Among 9 films with (11-20) faces, one with an ionisation energy of 7.59 eV within 0.06 eV is sought. The calculations use PBEsol in VASP, one candidate at a time. Before these calculations, all structures were relaxed with PBE.

From earlier calculations, band gap is already known for each candidate:

```
candidate         crystal structure             film  band gap (eV)
Al2CS(11-20)                    R3m            3.5 Å          1.835
ZnHgO2(11-20)                  P3m1            6.8 Å          1.153
AlCuO2(11-20)              P6_3/mmc            7.2 Å          1.470
Li2HfF6(11-20)                P-31m           10.1 Å          4.718
SiGeSn2(11-20)                 P3m1  8.6 Å, H-capped          0.867
HfAl2PbO6(11-20)              P-3m1            7.0 Å          1.747
ZnCdSeS(11-20)                 P3m1            4.1 Å          2.498
ZnS(11-20)                      R3m            7.7 Å          2.485
AlGa2As3(11-20)                P3m1            6.1 Å          0.303
```

Earlier results for films with (11-20) faces show that those with a larger band gap mostly have a higher ionisation energy. This guides the choice among the candidates.

For the first candidate, AlGa2As3(11-20), the ionisation energy comes out at 5.17 eV. Too low. Next is ZnS(11-20), whose band gap of 2.485 eV is larger, with a result of 6.19 eV. Since the result is too low, Li2HfF6(11-20) is chosen next for its larger band gap of 4.718 eV, and it gives 7.60 eV. The target of 7.59 eV is met by Li2HfF6(11-20), with 7.60 eV, after three runs.